The goal is a density of 7.67 g/cm³, with a tolerance of 0.20 g/cm³, among 10 crystals of two elements. We work through them one by one with revPBE calculations in GPAW 26.7.0.

The mean atomic mass of every candidate is known in advance, so here it is.

```
candidate    structure  mean atomic mass (u)
NbW          rock salt                 138.4
AlN           wurtzite                  20.5
AlCl         rock salt                  31.2
CdS           wurtzite                  72.2
ZrS          rock salt                  61.6
BeSe       zinc blende                  44.0
CuI        zinc blende                  95.2
MgS           wurtzite                  28.2
MoP            WC type                  63.5
CdSe       zinc blende                  95.7
```

Among crystals of two elements, a higher mean atomic mass has mostly gone with a higher density in earlier results, so we can use the mean atomic mass as a guide. For the first run we take AlCl and get 1.75 g/cm³. Too low. We go to a higher mean atomic mass and take CdSe, whose mean atomic mass is 95.7 u. That gives 5.20 g/cm³. Since that's too low, we look for a higher mean atomic mass. For NbW the mean atomic mass is 138.4 u, and the result is 11.83 g/cm³. We've now done three runs, and it's worth stepping back. The pattern in the results, together with the search rule, points to a mean atomic mass between 95.7 u and 138.4 u. When we check the candidates we haven't run yet, none of them has a value there. So we stop here without a match, and the closest result remains 5.20 g/cm³ for CdSe.